# Finding the right density among crystals of two elements

Among 16 crystals of two elements, is there one whose density comes to 11.3 g/cm³, within 0.2 g/cm³? The density of each candidate is worked out in turn, using PET-OMat-S in UPET. Each candidate comes with a known mean atomic mass, listed here:

```
candidate,structure,mean atomic mass (u)
Fe3Ni,P4/mmm,57
Al3Pd5,Pbam,77
MoO3,ReO3 type,36
ScBi,rock salt,127
NbFe2,P6_3/mmc,68
NiCu7,Fm-3m,63
FeCu,R-3m,60
GaAg,CsCl type,89
IrSn,NiAs type,155
TaCu,CsCl type,122
IrO2,rutile,75
Cu3Os,P4/mmm,95
CoCu,Imma,61
TiCd,P4/nmm,80
LiAu,I4_1/amd,102
Nb3Pt,Pm-3n,118
```

Looking at earlier results for crystals of two elements, a higher mean atomic mass generally comes with a higher density. This trend, limited to crystals of two elements, shapes the search.

1. The search opens with Al3Pd5, and the result is 8.7 g/cm³.
2. Since the value is below the target, a crystal with a higher mean atomic mass comes next. Nb3Pt, whose mean atomic mass is 118 u, yields 11.2 g/cm³.

With that result, the search has found its crystal, after two runs.